Goal: pick, from 12 crystals that contain aluminium, a crystal with an effective electron mass of 0.76 mₑ within 0.03 mₑ. The effective electron mass comes from AM05 runs in VASP 6.6.1, one candidate at a time. Earlier calculations supply the minimum direct gap for every candidate. The table collects these values.

```
candidate                  minimum direct gap (eV)
YScAl2N4 (P4/mmm)                             0.36
AlGaIn2N4 (Cm)                                0.60
Al2GaSb2As (P3m1)                             0.41
ScAlGa2O6 (R3)                                3.82
AlPb2SbO6 (P4/mmm)                            1.06
Al4CdAs4S (R3m)                               1.50
YV2AlO8 (I-4)                                 2.03
AlN (wurtzite)                                4.18
Y2AlIn3N6 (Cm)                                0.66
ScAl4BN6 (P3m1)                               2.36
AlBiO3 (cubic perovskite)                     1.93
YAlIn2O6 (R3)                                 2.48
```

Earlier results show a trend within crystals that contain aluminium. A larger minimum direct gap mostly comes with a larger effective electron mass, which points to the next candidate.

The first candidate is AlGaIn2N4, with an effective electron mass of 0.10 mₑ. Below target. Next comes AlBiO3, with a larger minimum direct gap (1.93 eV), and the result is 0.19 mₑ. The result falls short of the target. We move to a larger minimum direct gap and take ScAl4BN6 (2.36 eV), which yields 0.76 mₑ. This crystal satisfies the target of 0.76 mₑ within the tolerance, and the search closes after three runs.